# The share of In replaced by Ga that gives InP (zinc blende) a chosen volume per atom

Task: find the share of In replaced by Ga at which the volume per atom of InP (zinc blende) reaches 23.93 Å³, within 0.30 Å³. Calculations with PBEsol in Quantum ESPRESSO answer this. Runs are possible only at 0, 25, 50, 75 and 100 %.

A first calculation at 100 % returns 20.12 Å³. Already at an end of the range, the first run gave a value that is too low. That leaves settings on one side only. Next is 50 %, which gives 22.66 Å³.

Drawing a straight line through the last two results puts the target at about 25 %. The run at 25 %, the nearest setting, gives 24.01 Å³. Close enough to 23.93 Å³. The search stops after three runs.